For GaIn2Se2S (Cm), the mean nearest-neighbour distance depends on the biaxial strain in the (100) plane. Runs with PBE+D3(BJ) in GPAW 26.7.0 are used to find where it equals 2.5325 Å, within 0.0004 Å. The settings open to calculation are 0, +0.8, +1.6 and +2.4 %.

We begin at 0 %. The result is 2.5261 Å. The value so far is too low. It is known that stretching a crystal usually moves its atoms apart. The next setting is therefore +1.6 %, on the side this points to. It gives 2.5323 Å. This value is close enough to the target of 2.5325 Å. No further run is needed.